Calculations with rev-vdW-DF2 in Quantum ESPRESSO 7.5 are used to track down the pressure at which the minimum direct gap of Al3B5N8 (Pmm2) comes to 2.821 eV, allowing a margin of 0.010 eV. Runs are available at 0, 1, 2 and 3 GPa and at no other settings.

The first run, at 0 GPa, gives 2.643 eV. The search began at the edge of the range, where the result turned out too low. That narrowed the options to settings on one side only, and the following run, with 1 GPa, gives 2.735 eV. Fitting a straight line to the last two points puts the target near 1.9 GPa. At 2 GPa, the nearest setting available, the result is 2.816 eV. With that, the target of 2.821 eV is met within the tolerance, and three runs turned out to be enough.

For reference, all of these runs are collected here in the sequence in which they were made.

```
pressure (GPa)  minimum direct gap (eV)
0                                 2.643
1                                 2.735
2                                 2.816
```